The task: among 11 crystals of space group C2, find one with a minimum direct gap of 5.630 eV, give or take 0.200 eV. Each candidate is calculated separately with HSE06@PBE, using GPAW 26.7.0. The atomic positions and cell shapes were taken from a relaxation with PBEsol.

Each candidate's mean atomic mass is known in advance and listed here.

```
candidate	mean atomic mass (u)
TeSe	103.3
CdSi2PbO7	44.3
Al2GaIn2Sb5	96.2
SiGeSn2O8	38.8
Al2Ag2SeS3	55.6
LuYSi2O7	39.3
Si4GeSnO12	27.5
GeO2	34.9
CdSi2SnO7	36.3
CdSi2GeO7	32.1
Zr3Si3N8	33.6
```

For crystals of space group C2, earlier results show the mean atomic mass and the minimum direct gap mostly moving in opposite directions, so a higher mean atomic mass suggests a smaller minimum direct gap. That guides our choice.

First up is CdSi2GeO7, with a result of 5.088 eV. Being below the target, the result points to a lower mean atomic mass. For Si4GeSnO12 (mean atomic mass 27.5 u), the calculation gave 5.705 eV. This crystal meets the target, and we have found it after two runs.